Question: which of 12 crystals of space group P4/mmm has a density of 6.71 g/cm³, within 0.20 g/cm³? We calculate the density one candidate at a time, using SevenNet-0 in SevenNet.

For all candidates, the mean atomic mass is known in advance:

| candidate | mean atomic mass (u) |
|---|---|
| Mg2HfTiO6 | 37.1 |
| Cr5Ni4Pt | 69.0 |
| MnPd | 80.7 |
| ZrHfO4 | 55.6 |
| Mn6PtRuN2 | 65.4 |
| Mn6GaInC2 | 53.8 |
| CaOsSeO2 | 68.3 |
| Al4Ni3Ru | 48.1 |
| K2TiWO6 | 40.6 |
| Nb2CrFe | 73.4 |
| K2TaNbO6 | 44.8 |
| La2TiRuO6 | 52.3 |

For crystals of space group P4/mmm, earlier results link mean atomic mass and density. A higher mean atomic mass usually means a higher density. The choice follows that link.

First up is Nb2CrFe, with a density of 8.49 g/cm³. This is too high. So we pick a crystal with a lower mean atomic mass: ZrHfO4, at 55.6 u. It gives 8.30 g/cm³. Since the value is too high, we look for a lower mean atomic mass. K2TaNbO6 has 44.8 u. It gives 5.62 g/cm³. A linear estimate from the last two points suggests a mean atomic mass near 49.2 u. The closest remaining crystal is Al4Ni3Ru, at 48.1 u. The result is 6.41 g/cm³. The last two results suggest, by a straight line, a mean atomic mass of about 49.4 u. Among those left, La2TiRuO6 is nearest with 52.3 u. It yields 6.92 g/cm³. After five runs, the search ends without a match. The results point to a mean atomic mass between 48.1 u and 52.3 u for the wanted crystal. No candidate left to try has a mean atomic mass in that window. The nearest value came from La2TiRuO6, with 6.92 g/cm³.